Aim of these runs: find the uniaxial strain along z at which the volume per atom of Rh (fcc) comes to 14.08 Å³ within 0.02 Å³. Method: r2SCAN, program: the unnamed code. My calculations are restricted to 0, +0.5, +1, +1.5, +2, +2.5 and +3 %, so the answer has to come from those runs.

The first setting I try is 0 %. Result: 13.73 Å³. The value so far is too low. Since stretching a crystal usually gives it more volume, I moved to +0.5 %, which gives 13.80 Å³.

Drawing a straight line through the last two results, I expect the target near +2.50 %. I run the closest setting, +2.5 %, and get 14.08 Å³. That is inside the tolerance, and I need no further runs.